**Finding the share of Ga replaced by In at which AlGa5P6 (Pm) reaches a target longitudinal speed of sound**

This section determines which share of Ga replaced by In brings the longitudinal speed of sound of AlGa5P6 (Pm) to 5.081 km/s within 0.030 km/s, using PET-OMat-S in UPET. Calculations are available only at 40, 60, 80 and 100 %.

The initial run is made at 100 % and gives 4.976 km/s. A value that is too low at the extreme setting of the range leaves only one direction open. The search continued with 80 % and obtained 5.149 km/s. The search ends without a suitable setting. The target 5.081 km/s lies between the results for the neighbouring settings 80 % and 100 %, but neither falls within the tolerance. The closest is 80 %, with 5.149 km/s, and a straight line between the two results reaches the target at about 88 %.